The biaxial strain in the (010) plane is sought at which the in-plane stress of Ti4Pb2O9F2 (C2/m) comes to −4.003 GPa, within 0.400 GPa. The in-plane stress is calculated with PBEsol in GPAW. Runs can be made only at -2, -1, +1 and +2 %.

At +1 %, the first run gives 1.698 GPa.

The value so far is too high. Since more stretching needs more tensile stress, the next setting is −1 %, on the side this indicates. It gives −1.846 GPa.

The linear estimate is about −2.2 %, and the nearest setting available is −2 %. It gives −3.859 GPa.

This is within the tolerance, and the search ends.